The question is which of 13 point defects in crystals that contain sulfur has a change in volume per atom of 1.19 %, within 0.20 %. I calculated the change in volume per atom for one candidate at a time, with PBE+D3(BJ) in VASP. I looked up the distance to the site's neighbours for each candidate in earlier calculations. The table below lists them.

```
candidate    crystal structure                                               defect  mean distance to neighbours (Å)
HfTeS                    P-6m2                           Sb-doped, cell of 24 atoms                             2.85
VMoS4                    P-6m2                           Br-doped, cell of 24 atoms                             2.54
Mo2SeS3                 Pmn2_1                           As-doped, cell of 24 atoms                             2.53
ZrSn4Se2S8                P3m1                                             8.33% Bi                             2.78
V2W2SeS7                    Pm                                             14.3% Cl                             2.41
GaInSeS                    R3m                           Zn-doped, cell of 28 atoms                             2.38
TaMoSe2S2                 P3m1                           Sc-doped, cell of 24 atoms                             2.58
Sn2TeSeS2                 P3m1  12.5% Bi, −0.75% biaxial strain in the (0001) plane                             2.94
Mo2Se3S                   P3m1                           Cl-doped, cell of 24 atoms                             2.51
Zr2Hf3Te5S5               P3m1                                                20% I                             2.93
CuBiSCl2                  Cmcm                                               25% Zr                             2.67
TaInSe2S2                   Pm                           Ti-doped, cell of 24 atoms                             2.49
Ti2Se3S                   P3m1                            I-doped, cell of 24 atoms                             2.78
```

Earlier results tell us something about point defects in crystals that contain sulfur. When the distance to the site's neighbours is larger, the change in volume per atom is mostly larger too. I relied on that.

V2W2SeS7 with 14.3% Cl came first. Its change in volume per atom is 0.16 %.

The value is too low. Next came Ti-doped TaInSe2S2, with a larger distance to the site's neighbours of 2.49 Å. That gives −5.39 %.

Ti-doped TaInSe2S2 took the result further from the target. That shows the distance to the site's neighbours is only a rough guide. As the value falls short of the target, the next candidate is chosen with a larger distance to the site's neighbours. This is Sn2TeSeS2 with 12.5% Bi (2.94 Å), which yields 1.31 %.

That settles it, after three runs in total.